Which of the crystals of four elements has the target mean nearest-neighbour distance?

We look for a crystal with a mean nearest-neighbour distance of 2.07 Å, give or take 0.02 Å, among 12 crystals of four elements. The mean nearest-neighbour distance is computed for one candidate after another, with PBEsol in Quantum ESPRESSO. The table below lists the mean atomic mass of each candidate, which is already known.

```
candidate,mean atomic mass (u)
HfNb2CN2 (I4/mmm),67
ZrTi2MoN4 (R3m),42
Al4NiIrRu2 (R-3m),70
La2VMoN4 (P-6m2),60
Nb3VC2N2 (Cm),48
NaAgI2O6 (Pc),48
GeSnSeS3 (Ima2),61
TiVCo6N2 (Fm-3m),48
NaLiN2O6 (R-3),15
ZnCd3Se2S2 (Pmm2),78
Zr4HfV2N7 (Cm),53
Sc2AlGaN4 (P4/mmm),30
```

Past results for crystals of four elements point the way: a higher mean atomic mass has mostly come with a larger mean nearest-neighbour distance, and the choice follows from that.

The search begins with La2VMoN4. Its mean nearest-neighbour distance is 2.21 Å.

The result is too high, so the next mean atomic mass should be lower. Nb3VC2N2 has 48 u. It gives 2.14 Å.

Being too high, this points towards a lower mean atomic mass. The candidate ZrTi2MoN4, with a mean atomic mass of 42 u, gives 2.14 Å.

The value lies above the target, and Sc2AlGaN4, whose mean atomic mass of 30 u is lower, is tried next. The result is 2.13 Å.

The value lies above the target, and NaLiN2O6, whose mean atomic mass of 15 u is lower, is tried next. The result is 1.46 Å.

The search stops here without a match. Going by the results so far and the rule that guided the search, the crystal we are after should have a mean atomic mass between 15 u and 30 u, but none of the candidates not yet tried falls in that range. The closest result came from Sc2AlGaN4, at 2.13 Å. This took five runs in total.